Target: Young's modulus of 113.8 GPa ± 5.0 GPa among 12 crystals that contain lithium. Candidates are calculated one by one with MACE-MPA-0 in MACE. From earlier calculations, the volume per atom of each candidate is known:

```
candidate,structure,volume per atom (Å³)
Li2Al2SeS3,C2,21.0
Li2TaAsO6,R3,10.0
Li3Al2GaO6,Cm,10.7
Li3GaIn2O6,C2/m,10.6
CaLi4N2,I4_1/amd,12.8
Li2AuP,P6_3/mmc,15.6
Li2LaGa,Heusler,20.3
LiLaIn6,P4/mmm,25.5
Li4Fe4BiAs3,P4mm,15.5
BaLiCuO2,Imma,16.4
LiInO,P4/mmm,13.6
Li2VOsO6,R3,10.0
```

Earlier results for crystals that contain lithium show that those with a larger volume per atom mostly have a lower Young's modulus. This guides the choice of the next candidate. Run 1, Li2VOsO6: 172.7 GPa. The result is too high. Moving to a larger volume per atom, Li2AuP at 15.6 Å³ gives 66.6 GPa. Drawing a straight line through the last two results gives about 13.1 Å³ for the volume per atom. Of those left, CaLi4N2 (12.8 Å³) is nearest: 89.2 GPa. Below target. Next is Li3Al2GaO6, with a smaller volume per atom of 10.7 Å³: 112.1 GPa. This crystal matches the target within the tolerance, which ends the search after four runs.